The pressure at which SrCl2 (fluorite) reaches a target Poisson's ratio

We ask at which pressure the Poisson's ratio of SrCl2 (fluorite) reaches 0.3256, within 0.0003. We answer this with PET-OMAD-S calculations in UPET. Calculations are available only at 0, 0.5, 1 and 1.5 GPa.

At 0 GPa, the first calculation yields 0.3249. At the edge of the available range, the first setting gives a value below the target. The search is thus restricted to one side. Setting 0.5 GPa is tried next and yields 0.3257. This agrees with the target within the tolerance, and the search ends. Between the runs, interpolation gives about 0.438 GPa for exactly 0.3256.